For HfTaMoC3 (P-3m1), the pressure is sought at which the lattice parameter c comes to 15.4066 Å, with a tolerance of 0.0100 Å. The runs are r2SCAN calculations performed in GPAW. Only the settings 0, 5, 10, 15 and 20 GPa are accessible to the calculations.

At 0 GPa, the first calculation yields 15.4839 Å. The current value is too high. It is known that pressure usually shortens the lattice parameters. The search therefore moves to 5 GPa, which yields 15.4035 Å. Since this is within the tolerance, the search terminates here, having required two runs.